### Share of Se replaced by Te and the density of Zn2Cd2SeS3 (P3m1): locating a target value

The task is to find the share of Se replaced by Te at which Zn2Cd2SeS3 (P3m1) has a density of 4.705 g/cm³. A deviation of 0.007 g/cm³ is allowed. Each run is a calculation with MACE-MPA-0, done in MACE 0.3.16. The runs can be done at 0, 33.3, 66.7 and 100 %. No other settings are possible.

We start at 66.7 %. The result is 4.663 g/cm³. The value falls short of the target. A second point is needed to see the trend. At 33.3 % we get 4.621 g/cm³.

The last step went the wrong way. So the next run is at 100 %, on the other side. It gives 4.700 g/cm³. The target of 4.705 g/cm³ is reached within the tolerance. The search ends after three runs.